Let us find, among 9 crystals of space group R-3m, one whose transverse speed of sound is 1.71 km/s within 0.10 km/s. We calculate the candidates one by one with SevenNet-0 in SevenNet. The table below lists the mean nearest-neighbour distance of each candidate, known from earlier calculations.

```
candidate  mean nearest-neighbour distance (Å)
Nb2Mn3Mo                                  2.62
Co5Cu3                                    2.50
NaBiTe2                                   3.20
MgGeN2                                    2.11
Zr4C3O                                    2.29
Ba2IN                                     3.05
LiScF4                                    2.12
TiCrC2                                    2.07
Mn5Al2                                    2.42
```

Among crystals of space group R-3m, a larger mean nearest-neighbour distance has mostly gone with a lower transverse speed of sound in earlier results, which tells us where to look. As a first try we take Mn5Al2. The calculated transverse speed of sound is 2.86 km/s. Too high a result points to a larger mean nearest-neighbour distance, and Nb2Mn3Mo, at 2.62 Å, is calculated next, yielding 2.18 km/s. That's above the target. Next is Ba2IN, whose mean nearest-neighbour distance is larger at 3.05 Å, and it gives 1.64 km/s. This crystal fits the target, and the search is done.